We determine the biaxial strain in the (0001) plane for which the maximum atomic spin moment of LiGa4Fe6 (R-3m) equals 2.04 μB within 0.01 μB, and we do so by running PBE calculations in CP2K 2026.2. Before these calculations, we relax the crystal structures with PBEsol. Only the settings -4.5, -3, -1.5 and 0 % are open to us for calculations.

We start at -1.5 % and obtain 2.08 μB.

This is too high, and one run does not show which way to move, so we make a second run at -4.5 %. It gives 2.00 μB.

Drawing a straight line through the last two results, we place the target at about -3.0 %. At -3 %, the nearest setting we can use, the result is 2.04 μB.

This lies within the tolerance of the target, so the search ends after three runs.